## A search among crystals that contain oxygen for a chosen effective electron mass

The task: among 15 crystals that contain oxygen, find one with an effective electron mass of 0.232 mₑ, within 0.020 mₑ. Each candidate is calculated in turn with r2SCAN in VASP 6.6.1. Structure relaxation was done separately, with PBEsol. The band gap of every candidate is known from earlier calculations. Here they are.

| candidate | band gap (eV) |
|---|---|
| HfTiGe2O6 (P4/mmm) | 1.53 |
| SiO2 (P1) | 6.29 |
| Sc2SnPbO6 (R3) | 2.74 |
| WMoO6 (P42_12) | 0.75 |
| YCdBrO2 (P2_1/m) | 2.83 |
| Ba2ScTaO6 (Fm-3m) | 3.62 |
| Ba3HfTi2O9 (P-3m1) | 2.55 |
| Li8PbO6 (R-3) | 3.02 |
| Zr2SiGeO8 (Pmmm) | 2.01 |
| Mg2ZrTiO6 (I4/m) | 3.18 |
| MgZnSn2O6 (R3) | 2.62 |
| Ca2As2O7 (C2/m) | 4.14 |
| Ba2TaSbO6 (R-3) | 1.97 |
| Mg2HfSiO6 (Cc) | 5.37 |
| Li5BiO (F-43m) | 0.66 |

A rule from earlier results applies to crystals that contain oxygen. Those with a larger band gap mostly have a larger effective electron mass. So the band gap guides the choice.

The first candidate is Li5BiO. Its effective electron mass comes out at 0.088 mₑ. This falls short. A larger band gap should help, so HfTiGe2O6 is tried. Its band gap is 1.53 eV, its result 0.276 mₑ. By a straight line through the last two points, the target needs a band gap near 1.33 eV. WMoO6 is closest, at 0.75 eV, and gives 0.243 mₑ. It meets the tolerance. This crystal is the answer, found after three runs.